A crystal of the required volume per atom among crystals that contain manganese

Out of 16 crystals that contain manganese, the aim was to find one with a volume per atom of 11.54 Å³, allowing 0.60 Å³. Candidates were calculated one after another with PBE in VASP 6.6.1.

Before any runs were made, the mean atomic mass of every candidate was available, and the table listed it.

| candidate | structure | mean atomic mass (u) |
|---|---|---|
| Mn3Sn | P6_3/mmc | 70.88 |
| Hf2MnS3 | P6/mmm | 84.68 |
| Mn2Al2Cu | P4mm | 45.48 |
| MnGa3 | Fm-3m | 66.03 |
| MnSb | P4/mmm | 88.35 |
| BaMn3 | Cu3Au type | 75.54 |
| MnSi3 | P4/mmm | 34.80 |
| Mn2Te3S | P4mm | 87.46 |
| MnSi4C | P4/mmm | 29.88 |
| MnS | I-4m2 | 43.50 |
| MnSi | P4/mmm | 41.51 |
| Mn2B2S | P4/mmm | 32.71 |
| Mn2C | P4/mmm | 40.63 |
| MnHg3 | Cu3Au type | 164.18 |
| Zr3Mn | Cu3Au type | 82.15 |
| Mn2RuSe4 | P4/mmm | 75.26 |

Among crystals that contain manganese, earlier results showed that the volume per atom was mostly larger where the mean atomic mass was higher. The search followed this trend.

We began with Mn2Te3S and obtained 27.45 Å³.

The last value exceeded the target, so Mn2B2S, with its lower mean atomic mass of 32.71 u, was calculated next, giving 11.77 Å³.

The value was close enough to 11.54 Å³, and the search stopped with this crystal.